## Screening crystals that contain vanadium for a target formation energy

Among 15 crystals that contain vanadium, which one has a formation energy of -2.135 eV/atom to within 0.100 eV/atom? I find out by calculating candidates one by one with PBE, in VASP.

For each candidate, the table gives its volume per atom from earlier calculations.

```
candidate    structure  volume per atom (Å³)
TiTaV2O8            Pm                 10.88
VGe2Sn            Pmm2                 23.60
Na8VBi4          Fd-3m                 32.08
GdV2Ge2         I4/mmm                 17.76
Tm3V2Fe2          Pbcm                 19.47
Y5VCu5            Cmcm                 21.29
Dy7V4InGe12       P4/m                 20.50
VMoN2             Pmm2                  9.43
YMg2VO6             Cc                 12.71
Dy2V5Rh3          Ibam                 17.76
DyV2Fe5Co5        Imm2                 12.56
VAlO4             Cmmm                  9.54
Ta3V3Ga5      P6_3/mmc                 16.21
Na4VAlO6          F222                 10.61
Er2V3Cu9P7          Pm                 13.74
```

For crystals that contain vanadium, earlier results show that a higher formation energy mostly comes with a larger volume per atom. This guides my choice among the candidates.

1. A first calculation, for VAlO4, gives a formation energy of -2.519 eV/atom.
2. The value falls short of the target. Next comes DyV2Fe5Co5, with a larger volume per atom of 12.56 Å³, and it gives -0.092 eV/atom.
3. Since the result lies above the target, I choose a candidate with a smaller volume per atom. It is Na4VAlO6 (10.61 Å³), and the result is -2.103 eV/atom.

The search is complete after three runs, since this is the crystal sought.